Which of 11 crystals that contain gallium has a band gap of 0.66 eV, within 0.07 eV? The band gap is calculated for one candidate at a time with r2SCAN+D3(BJ) in GPAW 26.7.0. The calculations start from structures that were relaxed earlier with PBE+D3(BJ).

The search is guided by the mean atomic mass, which is known for each candidate and listed here.

| candidate | mean atomic mass (u) |
|---|---|
| GaCuSb2Te5 (P3m1) | 113 |
| GaIn5Se5S (P3m1) | 89 |
| GaCuSb2Se5 (P3m1) | 86 |
| GaCuSb2S5 (P3m1) | 60 |
| AlGa5N6 (P-6m2) | 38 |
| GaInS2 (P-3m1) | 62 |
| Ga8Te4SeS3 (P3m1) | 78 |
| Al3GaB4N8 (Pmm2) | 19 |
| Ga2In6Se5S3 (Pm) | 82 |
| GaTe (R3m) | 99 |
| GaHgTe2 (P-6m2) | 131 |

For crystals that contain gallium, earlier results indicate that the band gap is mostly smaller where the mean atomic mass is higher. The search uses this to decide which candidate to try. For the first candidate, GaInS2, the calculation gives 1.42 eV. The last result exceeds the target, so GaIn5Se5S is calculated next, with a higher mean atomic mass of 89 u. It gives 0.65 eV. The search is complete after two runs, because this crystal matches the target within the tolerance.